Which of 11 crystals of space group I-4m2 has a maximum zone-centre phonon frequency without LO shift of 393.1 cm⁻¹, within 30.0 cm⁻¹? We calculate the maximum zone-centre phonon frequency without LO shift of one candidate at a time with SevenNet-l3i5 in SevenNet. The search can draw on the mean atomic mass, known for all candidates and listed below.

```
candidate,mean atomic mass (u)
MnCoB2,33.87
Al3Ga2In2P7,47.63
Al2GaAs3,58.08
CdHg4Te5,155.28
YTaSi2O8,37.83
MgCd2Se2S,73.19
LaTaSi2O8,42.00
ZrHfGe2O8,45.25
LaTi2TaO8,45.30
ScTaSi2O8,34.17
Zr2HfAlN4,55.49
```

For crystals of space group I-4m2, earlier results link the two properties in opposite directions: where the mean atomic mass is higher, the maximum zone-centre phonon frequency without LO shift is mostly lower. That pattern steers the search.

1. ScTaSi2O8 goes first, with a maximum zone-centre phonon frequency without LO shift of 1007.9 cm⁻¹.
2. That is too high, so we pick a crystal with a higher mean atomic mass: MgCd2Se2S, with 73.19 u. It gives 281.4 cm⁻¹.
3. A linear estimate from the last two results points to a mean atomic mass near 67.19 u. The closest candidate left is Al2GaAs3, at 58.08 u, which yields 365.0 cm⁻¹.

That matches the target of 393.1 cm⁻¹, and the search ends after three runs.